Among 11 crystals of space group F-43m, one with a Fermi velocity of 7.868 ×10⁵ m/s, within 0.400 ×10⁵ m/s, is sought. The Fermi velocity is obtained with LDA in SIESTA, one candidate per run. The mean nearest-neighbour distance of each candidate is known from earlier calculations and is listed below.

| candidate | mean nearest-neighbour distance (Å) |
|---|---|
| InCoCuPd | 2.6015 |
| Li2CuSn | 2.6627 |
| LiAgPtSn | 2.7508 |
| Mn2CoSb | 2.5391 |
| LiMgPtSn | 2.7636 |
| Li2InRh | 2.6768 |
| InCoNiCu | 2.5312 |
| LiZnAuSn | 2.7763 |
| AlNiCu2 | 2.4431 |
| AlNiRu2 | 2.5413 |
| Li2CuPb | 2.7249 |

Earlier results for crystals of space group F-43m show that those with a larger mean nearest-neighbour distance mostly have a higher Fermi velocity. This guides the choice of the next candidate.

The first calculation, for InCoCuPd, yields a Fermi velocity of 2.596 ×10⁵ m/s. To bring the value up, LiAgPtSn is calculated next, with a larger mean nearest-neighbour distance of 2.7508 Å. It yields 10.578 ×10⁵ m/s. Joining the two most recent results by a straight line indicates a mean nearest-neighbour distance of about 2.7001 Å. Among those left, Li2InRh (2.6768 Å) lies nearest and gives 7.646 ×10⁵ m/s. The result matches the target of 7.868 ×10⁵ m/s within the tolerance, so this crystal is the one sought.